Calculations with PBE (Quantum ESPRESSO) are used to find the strain along [111] under uniaxial stress that brings the uniaxial stress of SiC (zinc blende) to 12.093 GPa, within 1.000 GPa. Calculations are available only at the following settings: -3, -1.5, +1.5 and +3 %.

The search starts at +3 %, giving 14.710 GPa.
The result so far is too high. Given that more stretching needs more tensile stress, +1.5 % is chosen next and yields 7.613 GPa.
The search terminates with no qualifying setting. Between the neighbouring settings +1.5 % and +3 % the result crosses the target of 12.093 GPa, but both values miss it by more than the tolerance. +3 % comes closest with 14.710 GPa, and linear interpolation locates the target at roughly +2.4 %.